# Selecting among crystals of space group Cm by formation energy

To find which of 14 crystals of space group Cm has a formation energy of -0.5971 eV/atom within 0.0500 eV/atom, candidates are calculated singly with PBEsol in VASP. Earlier calculations give the volume per atom for every candidate, as listed below.

| candidate | volume per atom (Å³) |
|---|---|
| Al3Ga2In3P3N5 | 15.648 |
| In4BrN3Cl2 | 21.327 |
| MnHgSeS | 24.357 |
| Sc3AlGaN5 | 10.334 |
| LiAsSe2 | 20.569 |
| Al4AsN3 | 13.046 |
| Al4Ga4SbN7 | 12.530 |
| Zn3CdO4 | 12.869 |
| SiSn2Pb | 32.075 |
| CoPt3Si4 | 13.976 |
| AlIn2Sb3 | 32.759 |
| MgZnCd4Te6 | 32.941 |
| Pd8Si5Ge3 | 15.028 |
| Ca2Si2P3Br3 | 24.630 |

Earlier results for crystals of space group Cm show that those with a larger volume per atom mostly have a higher formation energy. This trend guided the choice of candidates. First, Al4Ga4SbN7 is calculated: -0.6667 eV/atom. This is too low, so a crystal with a larger volume per atom is next: Al4AsN3, at 13.046 Å³. It gives -0.8803 eV/atom. Al4AsN3 goes against the rule of thumb and moves away from the target. Other factors than the volume per atom play a part, and the search goes on. With the value too low, the next candidate is Al3Ga2In3P3N5, with a larger volume per atom (15.648 Å³). It yields -0.3415 eV/atom. Linear estimation places the target at a volume per atom near 14.414 Å³. Among the candidates left, CoPt3Si4 lies nearest, at 13.976 Å³, and its result is -0.7349 eV/atom. By a straight line through the two latest results, the target lies near a volume per atom of 14.562 Å³. The nearest remaining candidate is Pd8Si5Ge3, with 15.028 Å³, which gives -0.5709 eV/atom. This crystal meets the target of -0.5971 eV/atom, so the search stops here.